This search goes through 13 crystals that contain hafnium to find one with a band gap of 4.520 eV within 0.200 eV. The calculations use MS2 in GPAW 26.7.0, one crystal at a time. Structural relaxation had been done separately, with PBE, prior to the calculations reported here. To guide the choice, the table below gives the known mean atomic mass of every candidate.

```
candidate           mean atomic mass (u)
Hf2TiCN2 (P-3m1)                      74
HfTi2CN2 (P-3m1)                      52
ZrHfSi2O8 (I-4)                       38
ZrHfSi2O8 (I-4m2)                     38
HfSiO4 (Cmmm)                         45
Ba2HfTiO6 (Fm-3m)                     60
HfO2 (I4_1/amd)                       70
HfTiGe2 (Cmmm)                        93
Ba2HfTiO6 (P4/mmm)                    60
HfN (NiAs type)                       96
HfTiO4 (I-4m2)                        48
ZrHfTiSiO8 (I-4m2)                    39
HfMoS5 (Pm)                           62
```

Among crystals that contain hafnium, a higher mean atomic mass has mostly gone together with a smaller band gap in earlier results. The search uses this as a guide.

For ZrHfTiSiO8, the first crystal calculated, the result is 4.082 eV.

That is below the target, so we choose ZrHfSi2O8 (I-4), whose mean atomic mass of 38 u is lower. It gives 4.630 eV.

The search is complete after two runs, with this crystal as the result.